At what share of Fe replaced by Pd does the net spin moment per atom of FeCoNi (P3m1) come to 1.286 μB, within a tolerance of 0.040 μB? Calculations with PBEsol in VASP are used to find out. For this question the available runs cover 0, 33.3, 66.7 and 100 % only.

The opening run is made at 33.3 % and comes out at 1.371 μB.

The value is too high so far, and with a single data point the direction is not yet known. The second run, at 66.7 %, comes out at 1.153 μB.

This search does not end in a match. The results for the neighbouring settings 33.3 % and 66.7 % lie on either side of the target of 1.286 μB, each outside the tolerance. The nearer is 33.3 % at 1.371 μB. By linear interpolation, the target corresponds to about 46 %.